## Screening films that contain arsenic for a target minimum direct gap

Among 9 films that contain arsenic, the one with a minimum direct gap of 0.31 eV, within 0.05 eV, was sought by calculating one candidate after another with PBEsol in VASP 6.6.1.

Earlier calculations give the mean nearest-neighbour distance of every candidate, and these values are collected in the following table.

<table>
<tr><th>candidate</th><th>crystal structure</th><th>film</th><th>mean nearest-neighbour distance (Å)</th></tr>
<tr><td>Al4GaAs2P3(11-20)</td><td>R3m</td><td>3.9 Å</td><td>2.33</td></tr>
<tr><td>In3AsP2(11-20)</td><td>P3m1</td><td>8.4 Å</td><td>2.54</td></tr>
<tr><td>SrZnAsF(100)</td><td>P4/nmm</td><td>6.1 Å</td><td>2.41</td></tr>
<tr><td>Al5As4P(100)</td><td>I-4</td><td>17.8 Å</td><td>2.42</td></tr>
<tr><td>Al2GaIn3As3P3(010)</td><td>Cm</td><td>18.4 Å</td><td>2.42</td></tr>
<tr><td>Zr4As4C(100)</td><td>I4/mmm</td><td>9.3 Å</td><td>2.45</td></tr>
<tr><td>Li6SbAs(10-10)</td><td>R-3m</td><td>3.9 Å</td><td>2.49</td></tr>
<tr><td>Ga3AsP2(11-20)</td><td>P3m1</td><td>7.8 Å</td><td>2.35</td></tr>
<tr><td>Al3AsPN(010)</td><td>Imm2</td><td>3.7 Å</td><td>2.09</td></tr>
</table>

Since earlier results for films that contain arsenic mostly pair a larger mean nearest-neighbour distance with a smaller minimum direct gap, candidates were chosen with this in mind.

The search begins with Li6SbAs(10-10), which gives a minimum direct gap of 0.25 eV. To raise the value, the search moves to a smaller mean nearest-neighbour distance and takes Zr4As4C(100) (2.45 Å), which gives 0.29 eV. This crystal meets the target within the tolerance and ends the search.